# Search of crystals of space group F-43m for a crystal of given band gap

This brief looks among 12 crystals of space group F-43m for one with a band gap of 3.812 eV, with a tolerance of 0.200 eV. Runs use GLLB-SC in GPAW, one candidate at a time. All calculations start from structures relaxed with r2SCAN.

Known values of the mean atomic mass for the candidates:

```
candidate,mean atomic mass (u)
ZrAl2Ru,61.56
MgSc4ZnO8,28.39
Sc4ZnCdO8,34.69
Cd2TeSe,107.85
SiGeO4,27.45
Ti5SiN8,27.11
SiGe5N8,35.95
BaSrZrHfO6,59.07
LiHfTiBiO6,53.83
BaSrZrTiO6,46.00
TiAl2Ru,50.73
HfAl2Ru,83.38
```

Among crystals of space group F-43m, a higher mean atomic mass has mostly gone with a smaller band gap in earlier results. This guides which candidate I try next.

The search begins with BaSrZrTiO6, with a band gap of 4.753 eV.

The result is above the target. Next is LiHfTiBiO6, whose mean atomic mass is higher at 53.83 u. It gives 3.666 eV.

This crystal meets the target, which ends the search after two runs.